An effective hole mass of 0.61 mₑ, to within 0.09 mₑ, is the aim of a search among 12 crystals of space group C2/m. Candidates are calculated one at a time with PBE in CP2K 2026.2. Structures relaxed previously with PBEsol were used for these calculations. Values of the band gap, obtained in earlier calculations, are given for each candidate in the following table.

```json
[
  {"candidate": "TiO2", "band gap (eV)": 2.8},
  {"candidate": "Nb2O5", "band gap (eV)": 2.2},
  {"candidate": "Y5ScTa2O14", "band gap (eV)": 3.5},
  {"candidate": "SnSiO4", "band gap (eV)": 2.1},
  {"candidate": "HfGeO4", "band gap (eV)": 3.5},
  {"candidate": "LaY5Ta2O14", "band gap (eV)": 3.6},
  {"candidate": "In2Ge2O7", "band gap (eV)": 2.0},
  {"candidate": "Sc2AlGaN4", "band gap (eV)": 1.1},
  {"candidate": "Zr2TiGeO8", "band gap (eV)": 1.5},
  {"candidate": "YGaInN3", "band gap (eV)": 0.7},
  {"candidate": "WGe2O5", "band gap (eV)": 2.7},
  {"candidate": "LuY5Ta2O14", "band gap (eV)": 3.5}
]
```

It is known from earlier results for crystals of space group C2/m that the effective hole mass is mostly larger when the band gap is larger. The search is directed accordingly.

1. Zr2TiGeO8 is calculated first and yields 1.85 mₑ.
2. The value lies above the target. The next candidate, YGaInN3, has a smaller band gap (0.7 eV) and yields 0.66 mₑ.

With this result, the search is concluded. This crystal meets the target.